Out of 8 films with (11-20) faces, we look for a crystal whose ionisation energy comes to 5.898 eV, allowing 0.040 eV. Its ionisation energy is computed candidate by candidate with r2SCAN+D4 in VASP. Before these calculations, the crystal structures had been relaxed with a different method, namely PBE. Each candidate's band gap is available from earlier calculations, and the table that follows sets these values side by side.

\begin{tabular}{lrrr}
\hline
candidate & crystal structure & film & band gap (eV) \\
\hline
LiGaSe2(11-20) & – & 8 Å, Se at the surface & 1.7 \\
Ga2InSb2As(11-20) & P3m1 & 6.6 Å & 0.5 \\
Si3C(11-20) & P3m1 & 3.4 Å & 0.3 \\
Mg3ZnO4(11-20) & P3m1 & 4.9 Å & 2.8 \\
Al8BiSbAs4P2(11-20) & – & 8 Å, Bi at the surface & 1.2 \\
Cd2SeS(11-20) & P3m1 & 8.6 Å & 2.1 \\
Li2Ga2TeSe3(11-20) & – & 8 Å, Te at the surface & 1.6 \\
GaInAsP(11-20) & P3m1 & 6.2 Å & 1.3 \\
\hline
\end{tabular}

Earlier results for films with (11-20) faces show that those with a larger band gap mostly have a higher ionisation energy as well. This trend guides the choice of which candidate to try next. Our first calculation is for GaInAsP(11-20), and it returns an ionisation energy of 5.617 eV. Because the last value is too low, the next candidate should have a larger band gap. LiGaSe2(11-20), at 1.7 eV, is chosen and yields 6.044 eV. The linear estimate based on the two most recent results is a band gap of about 1.6 eV. Li2Ga2TeSe3(11-20) comes closest among the remaining crystals, at 1.6 eV, and gives 5.943 eV. At this point the search comes to an end without finding the crystal it was after. Both the guiding rule and the earlier results indicate a band gap between 1.3 eV and 1.6 eV, but among the candidates not yet tried there is none whose band gap lies between these bounds. The closest of the computed values was that of Li2Ga2TeSe3(11-20), namely 5.943 eV.